Among 11 crystals that contain tin, one is sought whose volume per atom is 11.753 Å³, within 0.100 Å³. Each candidate is calculated in turn, using HSEsol+SOC in the unnamed plane-wave code. The candidates and their known values of mean atomic mass are shown below.

```
candidate     structure  mean atomic mass (u)
Si5SnN8              Pm                  26.5
Ni2CuSn            Pmmm                  74.9
Ni7Cu4PdSn4        Pmmm                  77.9
Si2Ge3SnN8           Pm                  36.1
CuPd2Sn            Pmmm                  98.8
Si3Ge2SnN8           Pm                  32.9
SiGe4SnN8            Pm                  39.2
ScHfSn           P4/nmm                 114.1
Ge5SnN8              Pm                  42.4
Ni5Cu4Pd3Sn4       Pmmm                  83.9
NiCu2Pd3Sn2        Pmmm                  92.8
```

The choice is guided by earlier results. For crystals that contain tin, those with a higher mean atomic mass mostly show a larger volume per atom.

The first candidate is Ni7Cu4PdSn4. Its volume per atom comes out as 12.927 Å³. Since this is too high, Ni2CuSn is chosen next. Its mean atomic mass, 74.9 u, is lower. It gives 12.624 Å³. The result is too high. The next candidate is Ge5SnN8, with a lower mean atomic mass of 42.4 u. It gives 12.730 Å³. The result for Ge5SnN8 moved away from the target. This goes against the rule of thumb. So the mean atomic mass is not all that counts. The search goes on. Since the value is too high, we choose Si3Ge2SnN8, with a lower mean atomic mass of 32.9 u, and obtain 11.764 Å³. The value is close enough to 11.753 Å³. This crystal is therefore the answer.